Which of 13 crystals that contain lead has a Young's modulus of 111.2 GPa, within 2.0 GPa? The Young's modulus is calculated with HSE06 in the unnamed code, one candidate at a time. The table below lists the mean nearest-neighbour distance of every candidate, taken from earlier calculations.

```
candidate         structure  mean nearest-neighbour distance (Å)
PbS               rock salt                                2.984
CdPb5S6                C2/m                                2.828
PtPb2              fluorite                                2.917
PdPb              NiAs type                                2.804
RhPb              NiAs type                                2.736
PtPb              NiAs type                                2.797
Cd3PbS4               Pm-3m                                2.797
Cd5PbS6                C2/m                                2.684
CdPbSe2              P4/mmm                                2.971
SrPbO3     cubic perovskite                                2.281
CdPb3Se4              Pm-3m                                3.032
AuPb              NiAs type                                2.901
CdPb3S4               Pm-3m                                2.928
```

Among crystals that contain lead, a larger mean nearest-neighbour distance has mostly gone with a lower Young's modulus in earlier results, and the search uses this as a guide. We start with SrPbO3: 181.4 GPa. The result exceeds the target. Moving to a larger mean nearest-neighbour distance, we take RhPb (2.736 Å), which gives 110.9 GPa. The search therefore ends: this is the crystal sought.